Searching crystals that contain silicon for a given effective hole mass

One of 9 crystals that contain silicon is to be found whose effective hole mass is 0.72 mₑ, to within 0.07 mₑ. AM05 calculations in SIESTA 5.4.2 treat one candidate at a time. All calculations use structures relaxed earlier with PBE.

From earlier calculations, the candidates have the following band gaps:

| candidate | structure | band gap (eV) |
|---|---|---|
| VCoSi | half-Heusler | 0.55 |
| Si5PbN8 | Pm | 1.62 |
| Si9Ge | R3m | 0.51 |
| Zr2HfSiO8 | Cmmm | 2.29 |
| Si2Ge | Cm | 0.43 |
| ZrSi5N8 | Pm | 2.45 |
| TiSi3C4 | P3m1 | 0.99 |
| HfSiSn2O8 | Immm | 1.69 |
| Si13Ge3 | Cm | 0.47 |

In earlier results for crystals that contain silicon, band gaps and effective hole masses mostly rise together. A larger band gap thus suggests a larger effective hole mass.

The first candidate is Si13Ge3. Its effective hole mass comes out as 0.17 mₑ. The value falls short of the target, so the choice moves to a larger band gap. TiSi3C4 (0.99 eV) gives 0.72 mₑ. This is the crystal sought, and the search stops here after two runs.